**Tuning the mean nearest-neighbour distance of SiGeSn (Imm2) by biaxial strain in the (100) plane**

The task is to locate the biaxial strain in the (100) plane for which the mean nearest-neighbour distance of SiGeSn (Imm2) equals 2.5411 Å, with a tolerance of 0.0030 Å. All runs use PBE in CP2K 2026.2. Calculations are available only at -1.6, -0.8, 0, +0.8 and +1.6 %, so the question can be answered only for these settings.

For the first run, at 0 %, the value obtained is 2.5141 Å. As the result is too low and stretching a crystal usually moves its atoms apart, the search moves to +0.8 %. That run gives 2.5286 Å. According to a linear estimate from the last two runs, the target lies at about +1.49 %. A run at the nearest available setting, +1.6 %, gives 2.5430 Å. In total three runs were needed, as this result falls within the tolerance.